Question: at which thickness of a film with (100) faces does the surface energy of PdPtSiGe (Pmn2_1) reach 1.228 J/m², within 0.020 J/m²? We answer this with PBEsol calculations in GPAW. Runs are only possible at 3.6, 5.3, 7.1 and 8.9 Å.

Starting point: 7.1 Å. This gives 1.534 J/m². The value is above the target. To find the direction, a second run is made at 3.6 Å. The result is 1.222 J/m². That is close enough to 1.228 J/m². We stop after two runs.